**Searching crystals that contain cobalt for a chosen volume per atom**

We're looking among 10 crystals that contain cobalt for one with a volume per atom of 17.47 Å³, give or take 0.20 Å³. Each candidate is calculated with vdW-DF-cx in SIESTA 5.4.2, one after the other. The mean atomic mass of every candidate is known in advance, so here it is.

```
candidate  structure  mean atomic mass (u)
CoTe       NiAs type                    93
FeCoPdRh        Pmmm                    81
TiCo2Sn      Heusler                    71
TaCo2Ag       P4/mmm                   102
MgCoO2          P3m1                    29
CoN2       CdI2 type                    29
CoSi2       fluorite                    38
CoPtSi2       Pmc2_1                    78
Al2CoRu       P4/mmm                    53
Li2VCo3O8       R-3m                    26
```

Among crystals that contain cobalt, a higher mean atomic mass has mostly gone with a larger volume per atom in earlier results, so we can use the mean atomic mass as a guide.

The first candidate is CoSi2, which gives 12.81 Å³. The result is below the target, so we pick a crystal with a higher mean atomic mass, namely CoTe at 93 u, and get 17.47 Å³. That is within the tolerance, so this crystal is the one we were looking for, found after two runs.